### Identifying a crystal with a specified effective electron mass among crystals of space group I-4

We looked for an effective electron mass of 0.393 mₑ, within 0.030 mₑ, among 12 crystals of space group I-4. One candidate at a time was calculated with r2SCAN in VASP 6.6.1.

The table below lists the band gap of each candidate, taken from earlier calculations.

<table>
<tr><th>candidate</th><th>band gap (eV)</th></tr>
<tr><td>Ga2AgAuS4</td><td>0.90</td></tr>
<tr><td>ZnAgAsO4</td><td>1.39</td></tr>
<tr><td>AlIn2BN4</td><td>1.82</td></tr>
<tr><td>HfSnS4</td><td>1.92</td></tr>
<tr><td>TiAlAgTe4</td><td>0.87</td></tr>
<tr><td>Zn2SiSnP4</td><td>1.49</td></tr>
<tr><td>ScZn2PN4</td><td>2.57</td></tr>
<tr><td>MgHgGe2As4</td><td>0.31</td></tr>
<tr><td>Cd2SiGeAs4</td><td>0.56</td></tr>
<tr><td>NaInW2O8</td><td>2.64</td></tr>
<tr><td>Mg2SiSnAs4</td><td>1.55</td></tr>
<tr><td>MgCdSi2As4</td><td>1.58</td></tr>
</table>

In earlier results for crystals of space group I-4, crystals whose band gap is larger mostly have a larger effective electron mass. We rely on this trend when selecting candidates.

NaInW2O8 was calculated first and gave an effective electron mass of 0.873 mₑ. With the result above the target, we turned to ZnAgAsO4, whose band gap of 1.39 eV is smaller. It yielded 0.348 mₑ. A straight line through the last two results puts the target at a band gap of about 1.50 eV. Of the remaining candidates, Zn2SiSnP4 comes nearest, at 1.49 eV, and it gave 0.404 mₑ. It is therefore the crystal that was looked for. The search required three runs.